Control of the pressure to set the density of GaBAs2 (R3m)

We determine the pressure at which the density of GaBAs2 (R3m) reaches 5.945 g/cm³ within 0.030 g/cm³, using LDA calculations in SIESTA 5.4.2. Calculations are available only at the following settings: 0, 3, 6 and 12 GPa.

The first run, at 6 GPa, gives 5.661 g/cm³.

The result so far is too low. Given that pressure raises the density, 12 GPa is chosen next and yields 5.930 g/cm³. With this result inside the tolerance, the search concludes after two runs.